Search among crystals that contain selenium by formation energy

Calculations with PBE in GPAW, done for one candidate at a time, are used to find which of 9 crystals that contain selenium has a formation energy of -0.683 eV/atom, within 0.030 eV/atom.

Known values of mean atomic mass for all candidates:

```
candidate             mean atomic mass (u)
Ga4Se2SI (Cm)                        74.47
Mg2Sn2TeSe2S (Pmmm)                  75.45
Zn4Se3S (P-43m)                      66.31
Pd3BiSbSe2 (C2/m)                   115.42
ZnHgSe2 (R3m)                       105.98
SrTiCu2Se4 (Ama2)                    72.31
Ge8Sn4Te8Se3S (P3m1)                 97.74
Hg5Te3Se2 (Cm)                      154.37
NaLi2HfCuSe4 (P-42m)                 66.09
```

Earlier results for crystals that contain selenium show that those with a higher mean atomic mass mostly also have a higher formation energy. This guides the choice of candidates.

1. A first calculation, for Zn4Se3S, yields a formation energy of -0.733 eV/atom.
2. This is too low, so a crystal with a higher mean atomic mass comes next: SrTiCu2Se4, whose mean atomic mass is 72.31 u. It gives -0.941 eV/atom.
3. With SrTiCu2Se4, the result moved away from the target, so factors other than the mean atomic mass play a part. The search goes on. With the value below the target, Ge8Sn4Te8Se3S is tried next for its higher mean atomic mass of 97.74 u. The result is -0.200 eV/atom.
4. From a linear estimate through the last two results, the target lies near a mean atomic mass of 81.16 u. The closest remaining candidate is Mg2Sn2TeSe2S, at 75.45 u, which gives -0.681 eV/atom.

The target is met by Mg2Sn2TeSe2S, at -0.681 eV/atom.